At what strain along [1-100] under uniaxial stress does the transverse strain of LiAgCl2 (R-3m) reach 0.53 %, within 0.06 %? Calculations with PBEsol in VASP 6.6.1 were used to find out. Bear in mind that we can only look at -1.6, -0.8, +0.8 and +1.6 %, since those are the settings for which runs can be done here.

Starting from +1.6 %, the first result is −0.58 %. The value so far is too low. Since a crystal that is stretched in one direction usually shrinks across it, the next setting to try is +0.8 %, which gives −0.29 %. A straight-line estimate through the last two runs lands at about −1.46 %. Since −1.6 % is the nearest available setting, that was run next, giving 0.57 %. The search is finished: the result lies within the tolerance, reached in three runs.